TaRe (Cmmm): choosing the strain along [010] under uniaxial stress to obtain a given volume per atom

To find the strain along [010] under uniaxial stress that brings the volume per atom of TaRe (Cmmm) to 15.56 Å³ within 0.01 Å³, a series of LDA calculations was run in the unnamed plane-wave code. Calculations are, however, available only at -0.5, 0, +0.5 and +1 %, so the answer must be drawn from these settings alone.

We begin at 0 %, which gives 15.60 Å³.

Because stretching a crystal usually gives it more volume, a value that is too high indicates which side of the range to explore. The next run, at -0.5 %, yields 15.57 Å³. This falls within the tolerance, and the search concludes after two runs.